# Finding the share of S replaced by Se that gives Na2S (antifluorite) the wanted longitudinal speed of sound

I want to find the share of S replaced by Se at which Na2S (antifluorite) has a longitudinal speed of sound of 4.834 km/s, to within 0.060 km/s. The runs use PET-OMAD-S in UPET. The calculations can be set up at 0, 25, 50, 75 and 100 %, and at no other settings.

At 0 % the result is 5.129 km/s. The starting point was the extreme setting, and the value it produced was too high. Because no setting lies further out, the remaining candidates are all on one side. Running 50 % gives 4.435 km/s. A linear estimate from the last two points puts the target near 21 %. I run at 25 %, the closest setting, and get 4.864 km/s. The target of 4.834 km/s is now met within the tolerance, so the search ends after three runs.